For MgSe (zinc blende), the Debye temperature is to be brought to 274 K, within 5 K, by choosing the share of Se replaced by S. Calculations with PBEsol in VASP 6.6.1 at different settings settle the question. Here the available settings are 0, 25, 50 and 100 %, and results exist for no others.

At 50 %, the first run gives a value of 284 K.

This is too high, and with a single run it is not clear which way to go, so a second run is made at 25 %. It gives 261 K. Since no further setting lies between 25 % and 50 %, and neither of their results is within the tolerance of the target, no setting satisfies the condition. The closest is 50 %, which gives 284 K. Linear interpolation between the two results suggests that 274 K would be met at about 39 %.